There are 10 crystals of space group P-6m2 to choose from. We want one with a density of 6.929 g/cm³, give or take 0.200 g/cm³. We calculate one candidate at a time with r2SCAN+D3(BJ) in the unnamed plane-wave code.

We already know the mean atomic mass for all candidates. The table shows these values.

```
candidate,mean atomic mass (u)
MoSn3S8,59
RbSrCO3F,36
InTe,121
InSe,97
WMo3Se8,92
SnSiO4,35
SiCO4,17
InS,73
B2PN,17
WMoSe4,99
```

I used a trend from earlier results for crystals of space group P-6m2. In these, a higher mean atomic mass mostly comes with a higher density. Our first candidate is WMoSe4, with a calculated density of 8.046 g/cm³. That value is too high. We move to a lower mean atomic mass and take InS, whose mean atomic mass is 73 u. The result is 4.620 g/cm³. A linear estimate from the last two results gives a mean atomic mass of about 91 u. WMo3Se8 is the closest of the remaining candidates, with 92 u. It gives 7.455 g/cm³. After three runs, the search did not find the wanted crystal. Its mean atomic mass should lie between 73 u and 92 u, given the search rule and the results so far. We have no untried candidate with a mean atomic mass in that range. Of the crystals we tried, WMo3Se8 came closest, with 7.455 g/cm³.